We search for the number of layers at which the band gap of SnSeS (P3m1) reaches 1.528 eV within 0.020 eV, computing each run with GLLB-SC in GPAW 26.7.0. We take the crystal structures as relaxed with PBE+D3(BJ) and do not relax them again. Runs are possible only at 1, 2, 3 and 4 layers, and the search therefore stays within this set.

The first run, at 3 layers, gives 1.429 eV. The result falls short of the target. We test 4 layers to learn which way the value moves and get 1.360 eV.

The last step goes the wrong way, so we move to 2 layers, on the other side. It gives 1.526 eV. The value falls within the tolerance. We stop the search.

The table below lists all runs described above, in the order in which we make them.

| layers | band gap (eV) |
|---|---|
| 3 | 1.429 |
| 4 | 1.360 |
| 2 | 1.526 |